This search looks for the biaxial strain in the (001) plane that brings the mean nearest-neighbour distance of LaH2 (fluorite) to 2.467 Å within 0.001 Å, using SevenNet with SevenNet-0. You can choose from 0, +1, +2 and +3 %. Other settings cannot be run.

To begin, we calculate at 0 %. The result is 2.446 Å. The current result is too low. It is known that stretching a crystal usually moves its atoms apart, so the search continues with +2 %. This gives 2.459 Å. The last two results, joined by a straight line, point to about +3.2 %. Running at the nearest available setting, +3 %, gives 2.467 Å. That is close enough to 2.467 Å, and the search ends after three runs.